### Identifying a crystal with a required Fermi velocity among crystals of space group R-3m

Which of 11 crystals of space group R-3m has a Fermi velocity of 12.997 ×10⁵ m/s within 0.300 ×10⁵ m/s? To answer this, candidates were calculated one after another using LDA as implemented in CP2K.

The table below gives the mean nearest-neighbour distance of each candidate, taken from earlier calculations.

| candidate | mean nearest-neighbour distance (Å) |
|---|---|
| Zn2TeSe | 2.68 |
| NaTiSe2 | 2.64 |
| Al2PN | 2.20 |
| CuBiSe2 | 2.70 |
| Ti2AsC | 2.25 |
| MgAl | 2.98 |
| HgCdTe2 | 2.98 |
| Co2PF | 2.20 |
| V2CO | 2.02 |
| GaInTe2 | 2.96 |
| MgZnTe2 | 2.86 |

Previous results for crystals of space group R-3m show a general tendency for the Fermi velocity to be higher when the mean nearest-neighbour distance is larger, and candidates were chosen with this in mind.

For GaInTe2, taken first, the result is 9.638 ×10⁵ m/s.

As the result falls short of the target, we turned to MgAl, whose mean nearest-neighbour distance is larger (2.98 Å). The calculated value is 12.924 ×10⁵ m/s.

Its value matches the target of 12.997 ×10⁵ m/s within the tolerance, so this is the crystal being looked for.